### Mean nearest-neighbour distance of AlGa3AsP3 (Cm) as a function of biaxial strain in the (010) plane

For AlGa3AsP3 (Cm), the biaxial strain in the (010) plane is varied until the calculated mean nearest-neighbour distance equals 2.38 Å within 0.01 Å. All runs use PBE in GPAW. Only the following settings can be evaluated: -1.5, 0, +1.5 and +3 %.

The starting point is +3 %. The result there is 2.43 Å. At this stage the result is too high. It is known that stretching a crystal usually moves its atoms apart. The search therefore moves to 0 %, where the value is 2.41 Å.

Moving in the same direction, a run is made at -1.5 %, since the previous step fell short. It gives 2.38 Å. This satisfies the tolerance, and the search is concluded.